At what strain along [111] under uniaxial stress does the uniaxial stress of ZnIn2S4 (spinel) come to −1.8 GPa, within 0.2 GPa? To answer this, we ran calculations with PET-OMAD-S in UPET at a sequence of settings. The set of settings we were able to run comprises -1.6, -0.8, +0.8 and +1.6 % and nothing else.

At +0.8 %, the first calculation returned 0.9 GPa. The value obtained so far was too high, and since more stretching needs more tensile stress, the search moved to −1.6 %, which gave −1.7 GPa. Since this is within the tolerance, the search was complete.